Identifying a crystal with the required minimum optical phonon frequency among crystals that contain gold

From a set of 12 crystals that contain gold, a crystal with a minimum optical phonon frequency of 82.2 cm⁻¹ is sought, with a tolerance of 3.0 cm⁻¹. The minimum optical phonon frequency is computed for one candidate at a time using PBEsol in GPAW.

Earlier calculations provide the volume per atom for every candidate, as summarised in the following table.

| candidate | structure | volume per atom (Å³) |
|---|---|---|
| CuAuTe | Cmcm | 21.876 |
| InAuSn2 | P4/mmm | 23.486 |
| Ga2Au | antifluorite | 18.996 |
| AlAu2Sn | P-6m2 | 20.358 |
| Na3Au | Fm-3m | 23.707 |
| InCu2Au | P-3m1 | 15.852 |
| ZnAu | NiAs type | 18.153 |
| InAuTe2 | P3m1 | 32.731 |
| AuPd2Bi | Heusler | 17.798 |
| LiGa2Au | Heusler | 15.722 |
| SrAuGe3 | I4mm | 21.349 |
| InAuPdSn | P3m1 | 20.766 |

The selection of candidates is guided by earlier results for crystals that contain gold, in which a larger volume per atom mostly goes with a lower minimum optical phonon frequency.

1. The search begins with CuAuTe. Its minimum optical phonon frequency is calculated to be 34.1 cm⁻¹.
2. The value lies below the target. The search therefore moves to LiGa2Au, whose volume per atom of 15.722 Å³ is smaller, and obtains 113.7 cm⁻¹.
3. The straight line through the two latest results reaches the target at a volume per atom near 18.157 Å³. ZnAu, whose volume per atom of 18.153 Å³ is the closest among those left, gives 81.6 cm⁻¹.

This crystal is therefore the one sought, and the search ends after three runs.